For NiS (NiAs type), the pressure that gives a c-axis phonon-limited resistivity at 300 K of 21.4 μΩ cm, within 0.4 μΩ cm, is sought here with r2SCAN in the unnamed plane-wave code. The accessible settings are limited to 0, 5, 10 and 15 GPa, and no intermediate values can be run.

Starting at 0 GPa, the result is 28.9 μΩ cm. With the first run at the end of the available range and its result too high, all remaining candidates lie on one side. 5 GPa is tried next and gives 25.3 μΩ cm. Using a straight line through the last two runs, the estimate is about 10.4 GPa. The nearest setting, 10 GPa, yields 23.1 μΩ cm. Next, a linear estimate through the last two runs gives about 13.9 GPa, so the run is made at 15 GPa, the nearest available. It gives 21.7 μΩ cm. This is within the tolerance of the target, and the search ends.